Tuning the maximum zone-centre phonon frequency without LO shift of SrF2 (fluorite) by pressure

At what pressure does SrF2 (fluorite) have a maximum zone-centre phonon frequency without LO shift of 347.04 cm⁻¹, within 3.00 cm⁻¹? PBEsol runs in Quantum ESPRESSO 7.5 are used to find out. Runs are possible only at 0, 3, 6 and 12 GPa.

The first run, at 0 GPa, gives 283.37 cm⁻¹.

Run one took an extreme setting and fell short. Settings on one side are all that is left. Trying 3 GPa gives 301.47 cm⁻¹.

From the last two runs, a linear estimate gives roughly 10.6 GPa. 12 GPa is the nearest setting on offer, and it yields 345.38 cm⁻¹.

This lies within the tolerance. Done in three runs.